Using PBEsol in GPAW 26.7.0, I searched for the biaxial strain in the (001) plane at which the calculated mean nearest-neighbour distance of Rb2MnTe2 (Ibam) equals 3.082 Å to within 0.002 Å. Calculations can be carried out only at the following settings: -2.25, -1.5, -0.75 and 0 %.

I started the search at 0 %, which gave 3.094 Å. The value obtained so far was too high. Since stretching a crystal usually moves its atoms apart, I chose -1.5 % as the next setting, which gave 3.068 Å.

A straight line through the last two runs reaches the target at about -0.69 %. The nearest available setting is -0.75 %, which gave 3.083 Å. This is close enough to 3.082 Å to fall within the tolerance, so no further runs were needed.